To determine at which biaxial strain in the (001) plane the mean nearest-neighbour distance of MgZn3O4 (Cc) comes to 1.958 Å (within 0.001 Å), we performed a series of r2SCAN calculations with VASP 6.6.1. Runs can be carried out only at -3, -2, -1 and 0 %, with no intermediate settings.

The search starts at 0 % with a result of 1.968 Å. With the current value too high, the choice of the next setting follows from the fact that stretching a crystal usually moves its atoms apart. Accordingly, -1 % is calculated next and yields 1.963 Å.

The linear estimate based on the last two runs is about -2.0 %, and the closest setting that can be used, -2 %, gives 1.958 Å. With this result inside the tolerance, the search stops, having taken three runs in total.